Using LAK in VASP 6.6.1, we calculate the maximum zone-centre phonon frequency without LO shift of 11 crystals that contain oxygen one at a time until we find one that reaches 1078.9 cm⁻¹ within 20.0 cm⁻¹.

We already know the mean atomic mass of all the candidates, and it is given in the following table.

```
candidate         structure  mean atomic mass (u)
YNbO4                  Cmmm                 40.97
LuScO3                 P3m1                 53.58
ZrSiO4                F-43m                 30.55
HfSi2GeO8              Immm                 36.27
PbTiO3     cubic perovskite                 60.61
HfPbO3     cubic perovskite                 86.74
HfSiO4                F-43m                 45.10
TiSiO4                F-43m                 23.32
PbZrO3     cubic perovskite                 69.28
SrZrO3     cubic perovskite                 45.37
AgNbO3     cubic perovskite                 49.75
```

Earlier results for crystals that contain oxygen show that those with a higher mean atomic mass mostly have a lower maximum zone-centre phonon frequency without LO shift, and this guides our choice among the candidates.

For the first candidate, PbZrO3, the maximum zone-centre phonon frequency without LO shift comes to 524.0 cm⁻¹.

To raise the result, a candidate with a lower mean atomic mass is selected: ZrSiO4 (30.55 u), giving 1074.5 cm⁻¹.

Since this is within the tolerance of the target, this crystal is the one we were looking for.